Choosing among crystals of space group I4/mcm to match a set maximum zone-centre phonon frequency without LO shift

We want to find, among 14 crystals of space group I4/mcm, one with a maximum zone-centre phonon frequency without LO shift of 774.8 cm⁻¹, give or take 20.0 cm⁻¹. Candidates are calculated one after another with PBEsol in VASP. The table below lists the mean nearest-neighbour distance for each candidate, taken from earlier calculations.

| candidate | mean nearest-neighbour distance (Å) |
|---|---|
| Cd2Pd | 2.76 |
| Al5Cu | 2.57 |
| InTe | 3.00 |
| InS | 2.69 |
| InAu2 | 2.78 |
| Cr2B | 2.15 |
| CoSn2 | 2.70 |
| LaLuO3 | 2.20 |
| SrHfO3 | 2.17 |
| TlAgI2 | 3.01 |
| AlInSe2 | 2.77 |
| InSe | 2.81 |
| LaAlO3 | 2.02 |
| SrZrO3 | 2.19 |

Earlier results for crystals of space group I4/mcm show that those with a larger mean nearest-neighbour distance mostly have a lower maximum zone-centre phonon frequency without LO shift, which guides the choice.

The search begins with InAu2, giving 174.7 cm⁻¹. This is below the target, so we move to a crystal with a smaller mean nearest-neighbour distance, namely LaAlO3 (2.02 Å), which gives 756.3 cm⁻¹. That makes this the crystal we were after, and the search is complete.